### Strain along [001] under uniaxial stress as a means of setting the density of ReO3 (ReO3 type)

At which strain along [001] under uniaxial stress does the density of ReO3 (ReO3 type) attain 7.13 g/cm³, within a tolerance of 0.01 g/cm³? This question is addressed by PBE calculations in SIESTA 5.4.2. Runs could be performed exclusively at -1, 0, +1 and +2 %, and no intermediate settings were considered.

We begin at -1 %, which gives 7.23 g/cm³. The current value is too high. As stretching a crystal usually lowers its density, the appropriate next setting is 0 %, for which the calculation returned 7.17 g/cm³. A linear estimate based on the last two runs places the target near +0.7 %. The closest available setting is +1 %, which yields 7.11 g/cm³. With the target of 7.13 g/cm³ falling between the results for 0 % and +1 %, and no further setting available between them, the search ends without a result inside the tolerance. The nearest value, 7.11 g/cm³, is obtained for +1 %. By linear interpolation, the target would correspond to approximately +0.7 %.